For Li2O (antifluorite), the question was which share of O replaced by Se would bring the lattice parameter a to 5.972 Å, within 0.070 Å. Runs with PBE in Quantum ESPRESSO were made to settle it. Runs could be carried out only at 0, 25, 75 and 100 %, so the search was restricted to these settings.

A first run was made at 25 %. It gave 5.030 Å. As the first value was too low and its trend unknown, a second run was made at 100 %, which gave 6.007 Å. This fell within the tolerance, so the search was complete after two runs. An interpolation between the runs placed the exact value of 5.972 Å at about 97.3 %.